The bulk modulus of MoSi2 (I4/mmm) is to be brought to 233.22 GPa (tolerance 1.00 GPa) by varying the pressure. Each run uses PBEsol in VASP 6.6.1. Runs can be set up at 0, 1.5, 3, 4.5 and 6 GPa. Intermediate settings are not possible.

The first calculation, at 0 GPa, yields 219.91 GPa. The starting setting was the end of the available range, and its value was too low. The search can move in one direction only. Next: 1.5 GPa, giving 226.50 GPa.

From a linear estimate through the last two points, the target lies at about 3.0 GPa. The nearest setting available is 3 GPa, which gives 233.07 GPa. The target was 233.22 GPa, and this result is within tolerance. Done.